The task: find the pressure at which Al10WMo (P312) has a lattice parameter c of 8.75 Å, within 0.02 Å. We calculate with LDA in VASP. The answer has to come from a fixed set of settings, because runs are possible only at 0, 4, 8, 12 and 16 GPa.

We start with 4 GPa and obtain 8.70 Å. So far the result is too low. We know that pressure usually shortens the lattice parameters. This points us to 0 GPa, and the run there gives 8.78 Å. Settings 0 GPa and 4 GPa are neighbours, and their results bracket 8.75 Å. Neither result is close enough. We report 0 GPa as the closest, at 8.78 Å, and a linear interpolation puts the target near 1.5 GPa.